**A crystal with the target refractive index among crystals that contain oxygen**

Which of these 12 crystals that contain oxygen has a refractive index of 2.09, within 0.03? I answered this with PBEsol calculations in the unnamed plane-wave code, one candidate after another.

From earlier calculations I already have the band gap for every candidate, listed below.

\begin{tabular}{lrr}
\hline
candidate & structure & band gap (eV) \\
\hline
ZrSi3Ge2O12 & P1 & 4.29 \\
BaTiO3 & cubic perovskite & 1.82 \\
BaGa2O4 & P6\_322 & 3.09 \\
AlAgO2 & P3m1 & 1.26 \\
BaSnO3 & cubic perovskite & 0.86 \\
MgZnO2 & Pmc2\_1 & 2.03 \\
K2TaNbO6 & Imm2 & 1.97 \\
AlGaAg2O4 & P-3m1 & 0.87 \\
Al11InO17 & P6\_3/mmc & 3.75 \\
ZrTiAl4O10 & Amm2 & 3.19 \\
Lu2O3 & C2/m & 3.74 \\
Na2MoO4 & spinel & 4.45 \\
\hline
\end{tabular}

In earlier results for crystals that contain oxygen, the band gap and the refractive index mostly move in opposite directions, with a larger band gap usually meaning a lower refractive index. This guides my choice. I start with BaGa2O4, which gives 1.87. Too low, so I move to a smaller band gap and pick MgZnO2 (2.03 eV). The result is 1.94. That is too low, so I take a crystal with a smaller band gap: BaTiO3, with 1.82 eV. It gives 2.59. To bring the value down I go to a larger band gap: K2TaNbO6 at 1.97 eV gives 2.36. I am closing this search without a match. From the results so far and the rule that guided the search, the crystal I am looking for should have a band gap between 1.97 eV and 2.03 eV, but none of the untried candidates falls in that range. The closest result was that of MgZnO2, at 1.94.